The question here is which of 12 crystals that contain magnesium has a minimum optical phonon frequency of 32.22 cm⁻¹, within 7.00 cm⁻¹, with the minimum optical phonon frequency calculated for one candidate at a time at the PBEsol level in the unnamed plane-wave code. As a starting point, the bulk modulus of every candidate is available from earlier calculations, and these values are given in the following table.

\begin{tabular}{lrr}
\hline
candidate & structure & bulk modulus (GPa) \\
\hline
MgCd5Te4Se2 & P3m1 & 43 \\
CaMg14Ta & P-6m2 & 41 \\
MgZn2Te2Se & Cm & 47 \\
MgHfN2 & P3m1 & 179 \\
Mg4TiSiO8 & F-43m & 167 \\
YMgGe & P6\_3/mmc & 69 \\
MgVO3 & Cmcm & 116 \\
BaMgGa & P4/nmm & 26 \\
MgCd5Se3S3 & P3m1 & 55 \\
MgB2 & P6/mmm & 152 \\
MgCdHg3Te5 & Imm2 & 40 \\
MgHgS2 & I-42d & 59 \\
\hline
\end{tabular}

Earlier results for crystals that contain magnesium show that those with a higher bulk modulus mostly have a higher minimum optical phonon frequency, and this trend guided the choice of candidates.

The first calculation, for Mg4TiSiO8, returns 183.92 cm⁻¹. Because the last value is too high, MgHgS2 is chosen next for its lower bulk modulus of 59 GPa, yielding 35.10 cm⁻¹. At 35.10 cm⁻¹, MgHgS2 meets the target, completing the search in two runs.